Which biaxial strain in the (0001) plane gives Sc4Al3N7 (R-3m) the wanted volume per atom

Goal: a volume per atom of 9.49 Å³ for Sc4Al3N7 (R-3m), within 0.04 Å³, by choice of biaxial strain in the (0001) plane. The runs are done with PBEsol in VASP. The choice of settings is limited to -4.5, -3, -1.5 and 0 %.

Starting at 0 % gives 9.96 Å³. It is known that stretching a crystal usually gives it more volume. The value so far is too high, so the next run uses -1.5 %, with a result of 9.72 Å³. A straight line through the last two points hits the target at about -2.9 %. At -3 %, the closest available, we obtain 9.48 Å³. The run at -3 % gives 9.48 Å³ and meets the target. In total the search needed three runs.